This search looks for the pressure that brings the lattice parameter a of TiH (P4_2/mmc) to 2.91 Å, within 0.01 Å, using PBE in VASP 6.6.1. We can run at 0, 2.5, 5, 7.5 and 10 GPa, nothing in between.

A first calculation at 0 GPa yields 2.95 Å. Current result too high, and pressure usually shortens the lattice parameters, so the search moves to 2.5 GPa. Result: 2.93 Å. A straight line through the last two runs reaches the target at about 5.0 GPa. The nearest available setting is 5 GPa, which gives 2.91 Å. With 2.91 Å at 5 GPa, the search ends after three runs.